## Identification of a crystal with a specified shear modulus among crystals of two elements

Among 12 crystals of two elements, one with a shear modulus of 216.06 GPa, within 2.00 GPa, is sought. The shear modulus is calculated for one candidate at a time at the MEAM level with LAMMPS.

Values of the mean nearest-neighbour distance from earlier calculations are given below for all candidates.

```
candidate,mean nearest-neighbour distance (Å)
Ni4Pd (R-3m),2.509
Ni3Pd (Cu3Au type),2.577
CoCu (Pmm2),2.513
Ni3Pd2 (I4/mmm),2.548
Co7Pt (Fm-3m),2.576
LiMg3 (Fm-3m),3.059
AlN (rock salt),2.046
FeCo8 (I4/mmm),2.472
Co5Ni (P2/m),2.494
Co2Ni5 (Immm),2.486
Cu5Pt (P2/m),2.561
NiPd (WC type),2.651
```

Among crystals of two elements, a lower shear modulus has mostly been found together with a larger mean nearest-neighbour distance in earlier work. The selection is guided accordingly. For Co5Ni, chosen as the starting candidate, the shear modulus is found to be 89.45 GPa. As the result is too low, AlN is calculated next, its mean nearest-neighbour distance of 2.046 Å being smaller. It yields 214.79 GPa. With this value, the target of 216.06 GPa is reached, and this crystal was taken as the answer after two runs.